The target is a band gap of 2.369 eV for Hf2GeSnO8 (Cmm2), with an accepted deviation of 0.020 eV. The required pressure is found from a series of PBE calculations in CP2K. Calculations can be performed only at 0, 2, 4, 6 and 8 GPa.

At 6 GPa, a value of 2.434 eV is obtained in the first run. As the value exceeds the target and the direction of change is not yet known, a further run at 8 GPa is carried out. It yields 2.509 eV. A straight line through the last two runs reaches the target at about 4.3 GPa. The nearest available setting, 4 GPa, is used next and gives 2.356 eV. The search therefore ends, the target of 2.369 eV having been reached within the tolerance after three runs.